In this section I look among 10 crystals of three elements for one whose effective electron mass is 0.52 mₑ, to within 0.02 mₑ. Each candidate was calculated in turn with PBE+D3, using VASP. Before these calculations, I relaxed the structures with a different method, PBEsol. I begin with the band gap of the candidates, known from earlier calculations and given in the table below.

```
candidate,structure,band gap (eV)
LaAlO3,Imma,3.83
Rb4HCl3,P4/mmm,3.28
Si3SnO8,C2,3.58
La2SeO6,C2/c,3.30
Si3PbC4,P-43m,2.07
AlInS3,R3c,1.67
Al4AsP3,Amm2,1.33
Sr3AsCl3,Pm-3m,1.55
Sr3SbCl3,Pm-3m,1.56
Sr3PCl3,Pm-3m,1.55
```

To choose among the candidates, I rely on a trend seen in earlier results for crystals of three elements: where the band gap is larger, the effective electron mass is mostly larger as well.

For Si3SnO8, the first candidate, I obtain 0.75 mₑ. As the value is too high, I went on to Si3PbC4, whose band gap of 2.07 eV is smaller. The calculation gives 0.53 mₑ. The search is over: this is the crystal that meets the target of 0.52 mₑ.